## Matching a target mean nearest-neighbour distance within a set of crystals that contain yttrium

The task is to identify which of 9 crystals that contain yttrium has a mean nearest-neighbour distance of 2.628 Å, within 0.020 Å. The mean nearest-neighbour distance is calculated with r2SCAN in the unnamed plane-wave code, one candidate at a time.

For all candidates, the mean atomic mass is available in advance, as shown below.

| candidate | structure | mean atomic mass (u) |
|---|---|---|
| Y3Mg3AgAu2 | Amm2 | 93 |
| YAlIn2N4 | I4/mmm | 50 |
| La2Y2Sc2O9 | P3m1 | 46 |
| La3YN | Pm-3m | 104 |
| LaYSc8Ga2N12 | C2/m | 37 |
| Y3MgN | Pm-3m | 61 |
| Y2Sc2InN5 | C2/m | 45 |
| BaYSe2F | P4/mmm | 81 |
| Y2Sc3InN6 | C2/m | 43 |

Since earlier results for crystals that contain yttrium show a larger mean nearest-neighbour distance mostly where the mean atomic mass is higher, the candidates are chosen with this in view.

La3YN is calculated first. Its mean nearest-neighbour distance is 2.837 Å.

This is too high, so a crystal with a lower mean atomic mass is taken next. The choice is BaYSe2F, with a mean atomic mass of 81 u, and it gives 2.697 Å.

The value is above the target. A lower mean atomic mass is therefore sought, and Y3MgN (61 u) is calculated next, giving 2.642 Å.

The search among the crystals is therefore complete, with this crystal meeting the target of 2.628 Å.